# Mg (hcp): choice of pressure for a target c-axis thermal expansion coefficient at 300 K

PET-OMAD-S calculations in UPET are used to find the pressure that gives Mg (hcp) a c-axis thermal expansion coefficient at 300 K of 21 ×10⁻⁶/K. A result within 1 ×10⁻⁶/K counts as a match. No setting other than 0, 0.5, 1 and 2 GPa is open for a run.

The first run, at 0 GPa, gives 26 ×10⁻⁶/K. The first run sat at the edge of the available settings. It came out too high. Settings on only one side are left to try. The run with 1 GPa gives 13 ×10⁻⁶/K. By a straight line through the last two results, the target lies at about 0.38 GPa. 0.5 GPa is the nearest setting that can be used. It gives 21 ×10⁻⁶/K. This is within the tolerance of the target. The search ends.

The table below lists every run in chronological order.

| pressure (GPa) | c-axis thermal expansion coefficient at 300 K (×10⁻⁶/K) |
|---|---|
| 0 | 26 |
| 1 | 13 |
| 0.5 | 21 |